The task is to find the pressure at which YCuO2 (P6_3/mmc) has a lattice parameter c of 11.33 Å, within 0.01 Å. I use PBE in VASP for the calculations. Runs are available at 0, 3, 6, 9 and 12 GPa and at no other setting.

Starting at 0 GPa, I obtain 11.45 Å.

The value so far is too high. Since pressure usually shortens the lattice parameters, I know which side to search on, and I try 3 GPa next. It gives 11.40 Å.

The linear estimate from the last two runs is about 7.2 GPa. I use 6 GPa, the nearest available setting, which gives 11.36 Å.

A straight line through the last two runs reaches the target at about 8.2 GPa. The nearest setting available is 9 GPa, and it gives 11.33 Å.

That is close enough to 11.33 Å, and the search ends.